The aim here is to find the strain along [001] under uniaxial stress at which BaSnO3 (cubic perovskite) has a volume per atom of 14.41 Å³, within 0.01 Å³. The volume per atom was calculated with CHGNet 0.3.0+D3(BJ) in the chgnet package. The setting can take only the values -1, -0.5, 0, +0.5 and +1 %, and no other values were available for the calculations.

The first run, at +1 %, gives 14.48 Å³. At this point the value is too high. It is known that stretching a crystal usually gives it more volume. Following this, we chose 0 %, which gives 14.41 Å³. At 0 %, the result of 14.41 Å³ lies within the tolerance, and the search ends after two runs.